The aim here is to find the pressure at which FeSbO2F2 (C2/c) has a volume per atom of 12.03 Å³, within 0.07 Å³. The calculations use PBEsol in Quantum ESPRESSO. Keep in mind that results exist only at 0, 2, 4, 6 and 8 GPa.

The first run, at 0 GPa, gives 13.13 Å³.

So far the result is too high. We know that pressure lowers the volume per atom, so the search moves to 2 GPa. That run gives 12.67 Å³.

A straight line through the last two runs reaches the target at about 4.8 GPa. The nearest available setting is 4 GPa, which gives 12.32 Å³.

Drawing a straight line through the last two results puts the target near 5.7 GPa. The nearest setting we can use is 6 GPa, with a result of 12.02 Å³.

This is close enough to the target of 12.03 Å³, and the search ends after four runs.

The table below lists every run from the text above, from first to last.

```
pressure (GPa),volume per atom (Å³)
0,13.13
2,12.67
4,12.32
6,12.02
```